The question addressed by these PBEsol calculations in VASP 6.6.1 is at which strain along [1-100] under uniaxial stress the band gap of Si3Ge3N8 (R-3m) equals 1.57 eV, within a tolerance of 0.01 eV. Runs can be performed at 0, +1.2, +2.4 and +3.6 %, and at no settings in between.

The first run, at 0 %, gives 1.64 eV. The opening run sat at one end of the available settings, and the value it produced was too high. The remaining candidates all lie on one side, so +2.4 % comes next. Its result is 1.49 eV. According to a straight line through the previous two runs, the target lies at about +1.1 %. At +1.2 %, the setting closest to this, the calculation gives 1.57 eV. This is within the tolerance of the target, so the search ends here.